### Matching a target formation energy among crystals of space group Aea2

This search uses PBE+U in VASP 6.6.1 to calculate the formation energy of 11 crystals of space group Aea2, one at a time, until one comes to -2.26 eV/atom within 0.09 eV/atom.

The table below shows each candidate's volume per atom, as found in earlier calculations.

| candidate | volume per atom (Å³) |
|---|---|
| Na2Li3MnO4 | 11.9 |
| BaSrCoF6 | 17.0 |
| CoCu5O4 | 12.5 |
| Li4FeAgO4 | 11.1 |
| FeCu5O4 | 12.7 |
| Ba3NbCoO7 | 15.6 |
| Ba3VCoO7 | 14.6 |
| CaV2Bi2O9 | 12.9 |
| SrV2Sb2O9 | 14.9 |
| SrTa2Cr2O9 | 13.4 |
| Cr2SnO6 | 10.1 |

Among crystals of space group Aea2, a larger volume per atom has mostly gone with a lower formation energy in earlier results. That is used here to pick candidates.

First up is Ba3VCoO7, which gives -2.60 eV/atom. Below target. Next is SrTa2Cr2O9, chosen for its smaller volume per atom (13.4 Å³), and it gives -2.94 eV/atom. Here the rule of thumb fails: SrTa2Cr2O9 lands further from the target. Volume per atom is clearly only part of the picture. The search continues. Since the value falls short, we turn to Na2Li3MnO4, with a smaller volume per atom of 11.9 Å³. The result is -1.86 eV/atom. A straight line through the last two results puts the target at a volume per atom of about 12.5 Å³. Of the crystals left, CoCu5O4 comes nearest, at 12.5 Å³, and gives -0.68 eV/atom. The result for CoCu5O4 moved away from the target, against the rule of thumb, so volume per atom is not all that counts. The search goes on. To lower the result, the next candidate has a larger volume per atom: CaV2Bi2O9 at 12.9 Å³, yielding -2.31 eV/atom. This crystal fits the target, and the search ends here.